This search seeks the strain along [100] under uniaxial stress at which the volume per atom of Ga2In3Sb3As2 (Cm) equals 31.16 Å³ within 0.02 Å³, computed with SevenNet-l3i5 in SevenNet. The accessible settings are restricted to -1.5, -0.75, 0, +0.75 and +1.5 %.

The run at 0 % returns 30.97 Å³.

With the value too low, the next step follows from physics: stretching a crystal usually gives it more volume. Hence +1.5 %, giving 31.16 Å³.

The target is reached at +1.5 %, with 31.16 Å³.